## The pressure at which AlB5N6 (Amm2) reaches a given volume per atom

The runs below search for the pressure that gives AlB5N6 (Amm2) a volume per atom of 9.195 Å³, allowing 0.040 Å³ either way. They were done with rev-vdW-DF2 in VASP 6.6.1. Calculations exist at 0, 1, 2 and 4 GPa. Settings in between were not run.

A first run is made at 1 GPa. It gives 9.307 Å³. We know that pressure lowers the volume per atom. With the value so far too high, the next run is placed at 4 GPa. It gives 8.791 Å³. A straight line through the last two runs reaches the target at about 1.7 GPa. The nearest available setting is 2 GPa, which gives 9.104 Å³. Between the neighbouring settings 1 GPa and 2 GPa, the result passes through the target of 9.195 Å³. Neither of the two results is within the tolerance, however, so no setting is accepted. The closest result comes from 2 GPa and is 9.104 Å³. A linear estimate places the target at about 1.6 GPa.

The table below lists all of the runs described above, in the order in which they were made.

```
pressure (GPa)  volume per atom (Å³)
1                              9.307
4                              8.791
2                              9.104
```